The aim is to find, among 11 films that contain oxygen, one with an electron affinity of 2.0 eV, within 0.1 eV. Candidates are calculated one at a time with PBE in SIESTA. Earlier calculations give the mean nearest-neighbour distance for each candidate, as listed below.

| candidate | crystal structure | film | mean nearest-neighbour distance (Å) |
|---|---|---|---|
| CsKO(11-20) | – | 8 Å, K at the surface | 2.513 |
| LaNbSi2O8(100) | I-4m2 | 10.3 Å | 1.748 |
| HfO2(001) | I4_1/amd | 13.2 Å | 2.074 |
| BaWO4(110) | I4_1/amd | 8.5 Å | 1.948 |
| Zr3Hf2O10(100) | – | 9 Å, Hf at the surface | 2.065 |
| MgO(001) | rock salt | 12.7 Å | 2.129 |
| Na2O(111) | antifluorite | 16.0 Å | 2.435 |
| BaTa2O6(100) | Pbam | 6.1 Å | 1.999 |
| Li2AlGaO4(010) | C2/m | 4.3 Å | 1.902 |
| HfGeO4(010) | Cmmm | 10.0 Å | 1.973 |
| HfTiO4(100) | P-42_1m | 4.8 Å | 1.868 |

Among films that contain oxygen, a larger mean nearest-neighbour distance has mostly gone with a smaller electron affinity in earlier results. The search uses this as a guide. First, HfGeO4(010) is calculated, giving 6.3 eV. Na2O(111) follows, as its mean nearest-neighbour distance of 2.435 Å is larger and the last result was too high. The result is 1.0 eV. Since the result is too low, MgO(001) is chosen for its smaller mean nearest-neighbour distance (2.129 Å). It gives 1.3 eV. BaTa2O6(100) follows, as its mean nearest-neighbour distance of 1.999 Å is smaller and the last result was too low. The result is 2.7 eV. A straight line through the last two results puts the target at a mean nearest-neighbour distance of about 2.064 Å. Of those left, Zr3Hf2O10(100) comes nearest (2.065 Å), and it gives 2.0 eV. This matches the target of 2.0 eV within the tolerance, and after five runs the crystal sought has been found.